## Selecting among crystals that contain lead by minimum direct gap

Which of 9 crystals that contain lead has a minimum direct gap of 2.04 eV, within 0.06 eV? The minimum direct gap is determined for one candidate at a time with the unnamed plane-wave code using PBE.

As a starting point, the volume per atom of every candidate is available from earlier calculations, and these values are given in the following table.

| candidate | structure | volume per atom (Å³) |
|---|---|---|
| ScNbPb2O6 | Amm2 | 14.4 |
| HfPbSO2 | P4/mmm | 17.8 |
| Pb6TeSe4S | P-6m2 | 37.3 |
| ZrTiPb2O6 | Fm-3m | 13.5 |
| CdHgPb3Se5 | Imm2 | 36.4 |
| MgPb2TeSe2 | Immm | 28.7 |
| HfSnPb2O6 | P4mm | 14.4 |
| CdPb5Te6 | C2/m | 34.3 |
| Ca2PbO4 | Pbam | 14.3 |

Earlier results for crystals that contain lead show that those with a larger volume per atom mostly have a smaller minimum direct gap, and this trend guided the choice of candidates.

1. The search starts with ZrTiPb2O6, for which the calculation gives 2.52 eV.
2. The value lies above the target, which points to a candidate whose volume per atom is larger. For HfPbSO2, with 17.8 Å³, the result is 1.57 eV.
3. The value lies below the target, which points to a candidate whose volume per atom is smaller. For Ca2PbO4, with 14.3 Å³, the result is 1.68 eV.

In this case the search was unsuccessful. Its guiding rule and the data gathered indicate that the wanted crystal would have a volume per atom between 13.5 Å³ and 14.3 Å³. Because no untested candidate lies within that interval, the search stopped at this point, with Ca2PbO4's value of 1.68 eV as the nearest result.